### Looking through crystals that contain silicon for the right minimum direct gap

Among 12 crystals that contain silicon, I'm looking for one whose minimum direct gap comes to 7.3 eV, within 0.2 eV. Method: G0W0@PBE in VASP 6.6.1, one candidate per run. The crystal structures were relaxed with r2SCAN beforehand. Known mean atomic mass for all candidates:

```
candidate  structure  mean atomic mass (u)
Si3Sn          P-4m2                  50.7
SiO2          C222_1                  20.0
Si2Sn           Imm2                  58.3
Y2SiGeO7          Cm                  35.5
HfSiC2          P3m1                  57.6
Hf3SiO8         Immm                  57.6
ZrSiC2          P3m1                  35.8
SiGe2SnO8        P-1                  35.0
Na2SiO3       Cmc2_1                  20.3
HfSi2SnO8       Immm                  40.1
Si2Ge           Imm2                  42.9
Ti2SiGeO8       Imm2                  27.0
```

Guide for the choice: in earlier results for crystals that contain silicon, those with a higher mean atomic mass mostly have a smaller minimum direct gap.

The first run is for SiO2: 8.8 eV. The result is above the target, so the next candidate should have a higher mean atomic mass. SiGe2SnO8 has 35.0 u and comes out at 4.0 eV. A straight line through the last two results puts the target at a mean atomic mass of about 24.7 u. Among the remaining candidates, Ti2SiGeO8 comes nearest, at 27.0 u. It gives 3.1 eV. Against the rule of thumb, Ti2SiGeO8 moved away from the target. Mean atomic mass is a guide, not the whole story. We are below the target, which points to a lower mean atomic mass. The next candidate is Na2SiO3, with a mean atomic mass of 20.3 u, and it gives 7.2 eV. So Na2SiO3 it is, with 7.2 eV, close enough to 7.3 eV. That took four runs.